**On the thickness of a hydrogen-capped film with (11-20) faces required for a chosen ionisation energy in Ge3Sn (P3m1)**

Using VASP 6.6.1 at the PBE level, we search for the thickness of a hydrogen-capped film with (11-20) faces at which Ge3Sn (P3m1) attains an ionisation energy of 4.464 eV, to within 0.040 eV. The geometries used here were obtained from earlier relaxations with PBEsol. The search is restricted to the discrete settings 4.2, 6.2, 8.3 and 10.4 Å.

A first run is performed at 8.3 Å and gives 4.622 eV.

This exceeds the target, and a single run does not indicate the direction of change, so a second run is performed at 10.4 Å, giving 4.440 eV.

This value meets the target within the tolerance, and no further calculations are required.